**Searching among crystals that contain molybdenum for a crystal with a set minimum direct gap**

Using r2SCAN+rVV10 in VASP, I calculate the minimum direct gap of 10 crystals that contain molybdenum one at a time until one reaches 0.98 eV within 0.09 eV. For each candidate, the volume per atom from earlier calculations is:

| candidate | structure | volume per atom (Å³) |
|---|---|---|
| MoSeS | R3m | 19.2 |
| MoTeSe | P-6m2 | 23.1 |
| WMo3Se2S6 | Imm2 | 18.8 |
| W3MoSe8 | P-6m2 | 20.8 |
| WMoSe4 | C2/m | 20.7 |
| MoH3F3 | R3m | 8.2 |
| MoO3 | Pnma | 12.3 |
| Mo2Te3S | Cm | 24.0 |
| W2Mo2Se7S | P3m1 | 20.4 |
| MoSe2 | R3m | 20.7 |

The choice follows what earlier results show for crystals that contain molybdenum, namely that the minimum direct gap tends to fall as the volume per atom rises.

1. The first candidate is MoTeSe, with a minimum direct gap of 0.55 eV.
2. Below the target. A crystal with a smaller volume per atom comes next, MoSeS with 19.2 Å³, giving 1.68 eV.
3. Linear estimate from the last two runs: a volume per atom of about 21.6 Å³. Of those left, W3MoSe8 (20.8 Å³) is nearest and gives 1.31 eV.

No untried candidate has a volume per atom in the window from 20.8 Å³ to 23.1 Å³, which is where the results and the search rule point. I therefore end the search after three runs. The nearest value came from W3MoSe8: 1.31 eV.